This section describes a search among 10 crystals that contain niobium for a transverse speed of sound of 4.5 km/s, within a tolerance of 0.1 km/s. Each candidate was calculated in turn with MACE-MPA-0 as implemented in MACE. Earlier calculations give the volume per atom of every candidate. These values are collected in the table below.

```
candidate  structure  volume per atom (Å³)
TiNb2Mo5          Cm                16.326
TiNbGe4         F222                16.248
Nb2VCN2         Immm                10.360
TaNbMo2      Heusler                16.924
TaNbMo          P3m1                17.261
NbCrMo2N4       P2/m                 9.857
Ti2NbVN4        C2/m                 9.643
LaNbGe2O8      I-4m2                13.103
ZrNbC2          Pmmn                12.240
Hf2TaNbC4       C2/m                11.827
```

The choice is guided by earlier results for crystals that contain niobium: those with a larger volume per atom mostly have a lower transverse speed of sound. We started with NbCrMo2N4, which gives 4.3 km/s. The value lies below the target. A crystal with a smaller volume per atom is therefore next: Ti2NbVN4, whose volume per atom is 9.643 Å³. It gives 4.5 km/s. This crystal satisfies the target of 4.5 km/s, which ends the search.